This protocol describes a search for the strain along [100] under uniaxial stress at which the minimum direct gap of ThGeO4 (I4_1/amd) equals 4.045 eV within 0.006 eV. All runs use PBEsol in VASP. For this question, only the settings -3, -2, -1 and 0 % are open to us in the runs.

At 0 %, the first calculation gives 4.081 eV.

Because the opening run was made at an extreme setting and already gave a value that is too high, the search can only move in one direction. We continue with -2 %, which yields 4.002 eV.

Drawing a straight line through the last two results, we expect the target near -0.9 %. The closest setting we can use is -1 %. It gives 4.044 eV.

With 4.044 eV at -1 %, the target of 4.045 eV is reached. In total, three runs were needed.